Question: which of 14 crystals that contain caesium has a maximum zone-centre phonon frequency without LO shift of 150.89 cm⁻¹, within 10.00 cm⁻¹? We calculate the maximum zone-centre phonon frequency without LO shift with PBE in GPAW 26.7.0, one candidate at a time.

Earlier calculations give the volume per atom for each candidate, as follows.

```
candidate     structure  volume per atom (Å³)
Cs2SnI6           Fm-3m                48.517
Cs4SnS4           P-43m                40.140
Cs2InAuBr6        Fm-3m                35.006
Cs2TaNbS6         Fm-3m                24.041
Cs2InAgCl6        Fm-3m                30.167
CsLiBrCl            R3m                30.985
Cs2InCuBr6       I4/mmm                34.926
Cs2InAgI6         Fm-3m                43.493
Cs3NbAl2C3        P-62m                22.928
Cs2Cd2Br3Cl3      P-6m2                35.081
Cs2LiInCl6        Fm-3m                28.672
Cs2NaInF6         Fm-3m                18.593
Cs2RbYF6          Fm-3m                23.472
CsRbGa2S4            C2                31.863
```

Earlier results on crystals that contain caesium link the two properties. Where the volume per atom is larger, the maximum zone-centre phonon frequency without LO shift is mostly lower, and this guides which candidate to try.

The first run, for Cs2TaNbS6, gives 432.57 cm⁻¹. Too high, so we go to a larger volume per atom: Cs4SnS4 (40.140 Å³), which gives 307.64 cm⁻¹. The result is above the target, so we move to a larger volume per atom. Cs2SnI6 has 48.517 Å³ and gives 150.34 cm⁻¹. This crystal meets the condition, and the search ends here.